Goal: a band gap of 0.75 eV for Y2GaInS6 (P-6m2), within 0.01 eV, by adjusting the pressure. All runs use r2SCAN in VASP 6.6.1. The workflow only runs at a fixed set of settings, so I can choose among 0, 1.5, 3, 4.5 and 6 GPa and no other values.

My first run is at 0 GPa and gives 0.69 eV. Because the first run, at the end of the range, gave a value that was too low, I could only move in one direction. I chose 3 GPa and obtained 0.79 eV. A straight line through the last two runs reaches the target at about 1.8 GPa. The nearest available setting is 1.5 GPa, which gives 0.74 eV. This result is close enough to the target of 0.75 eV, and I end the search after three runs.